The goal is a lattice parameter c of 14.946 Å for SrCN2 (R-3m), within 0.004 Å. We look for the pressure that gives it. The runs use PET-OMat-S in UPET. There are runs at 0, 2, 4, 6 and 8 GPa. Those are the only settings we can use.

The search begins at 0 GPa, which gives 15.072 Å. The value came out too high. What we know is that pressure usually shortens the lattice parameters. So 2 GPa is the sensible next step. It gives 15.037 Å. Use the last two points for a linear estimate. That gives about 7.2 GPa. The available setting nearest to it is 8 GPa, with 14.943 Å. This meets the target 14.946 Å within the tolerance. No more runs are needed.